The task here is to find the pressure at which the minimum direct gap of CdAs2O6 (P-31m) comes to 4.58 eV, within 0.01 eV. We answer it by calculation with GLLB-SC in GPAW. The crystal structures had been relaxed beforehand with another method, PBEsol. For this question the available settings are 0, 1.5, 3 and 6 GPa, and the answer must be drawn from among them.

At 1.5 GPa, the starting point, the result is 4.43 eV.

That lies below the target, but from one point we cannot yet tell the direction. A second run at 0 GPa gives 4.37 eV.

Drawing a straight line through the last two results, we expect the target at about 5.3 GPa. The closest setting we can use is 6 GPa. It gives 4.59 eV.

The target of 4.58 eV is thus met within the tolerance, and the search ends.